Out of 14 crystals that contain magnesium, I want one whose band gap comes to 0.92 eV within 0.10 eV. The calculations use TASK in GPAW, and I do them for one candidate at a time. The geometries come from an earlier relaxation with PBEsol.

For each candidate I already have the mean atomic mass:

```
candidate   structure  mean atomic mass (u)
MgZnSe2          P3m1                    62
SrMg2Sb2        P-3m1                    76
SrMg2Bi2        P-3m1                   111
MgCd2SeS2        Imm2                    65
Mg4CdSnO6       P-3m1                    35
Mg2SO          P4/mmm                    24
MgHg2Te2S        Imm2                   119
CaMg2As2        P-3m1                    48
MgZn2S3          P3m1                    42
Mg2HfTiO6       Fm-3m                    37
Mg3Cd3Sb4       P-42m                    90
SrMg2As2        P-3m1                    57
Mg2HfSiAs4        I-4                    69
MgCdSeS          P3m1                    62
```

Earlier results for crystals that contain magnesium show that those with a higher mean atomic mass mostly have a smaller band gap. This relation guides the choice among the candidates. The first candidate is Mg2HfTiO6, with a band gap of 3.79 eV. Above the target, so next comes SrMg2Sb2, whose mean atomic mass is higher at 76 u. It gives 2.09 eV. The straight line through the last two results meets the target near a mean atomic mass of 103 u, so I ran SrMg2Bi2, whose mean atomic mass of 111 u is the closest left. It gives 2.05 eV. The value lies above the target, which points to a higher mean atomic mass. The next candidate is MgHg2Te2S, with 119 u, and it yields 0.86 eV. The result meets the target value 0.92 eV, so this is the crystal I was looking for.